Search for a wanted density of states near the Fermi level among crystals that contain rhenium

Out of 16 crystals that contain rhenium, one with a density of states near the Fermi level of 0.45 states/eV per atom is wanted, within 0.03 states/eV per atom. The density of states near the Fermi level of each candidate is calculated separately, with PBEsol in the unnamed code. From earlier calculations, the mean nearest-neighbour distance is already known for each candidate. The values are as follows.

```
candidate	structure	mean nearest-neighbour distance (Å)
NbRe	Cmme	2.69
ReB2	R-3m	1.91
Ta2Re3	R-3m	2.72
ZrNb2Re	P2/m	2.74
TiNb2Re	P2/m	2.70
CrReS6	P4/m	2.16
ReW7	C2/m	2.72
GaRe3	Pm-3n	2.51
Re3W	P4/mmm	2.69
Nb2VRe	P2/m	2.69
ReMoO6	P4/mmm	1.87
Re3Ge	Pm-3n	2.51
VRe	CsCl type	2.60
ReW3	P2/m	2.71
ReMoS6	P4/m	2.20
TaRe2	CdI2 type	2.70
```

Earlier results for crystals that contain rhenium show that those with a larger mean nearest-neighbour distance mostly have a higher density of states near the Fermi level. This guides the choice of candidates. Starting with Re3Ge, the calculated density of states near the Fermi level is 0.92 states/eV per atom. Since the value is too high, the next choice is ReB2, with a smaller mean nearest-neighbour distance of 1.91 Å. The result is 0.27 states/eV per atom. A straight line through the last two results puts the target at a mean nearest-neighbour distance of about 2.08 Å. Of the candidates left, CrReS6 comes nearest, at 2.16 Å, and it gives 0.45 states/eV per atom. With this result, the search for a crystal near 0.45 states/eV per atom is complete.